The volume per atom of Cd2TeSe (P3m1) is to be brought to 30.97 Å³ (tolerance 0.06 Å³) by varying the biaxial strain in the (0001) plane. Each run uses bond-order in LAMMPS. The calculations can be done at -1.6, -0.8, 0, +0.8 and +1.6 % and at no other settings.

The first calculation, at 0 %, yields 30.67 Å³.

So far the value is too low. The next run uses +1.6 %, chosen because stretching a crystal usually gives it more volume. It gives 31.29 Å³.

A linear estimate gives about +0.77 %. Run at +0.8 %, nearest possible: 30.98 Å³.

The target was 30.97 Å³, and this result is within tolerance. Done.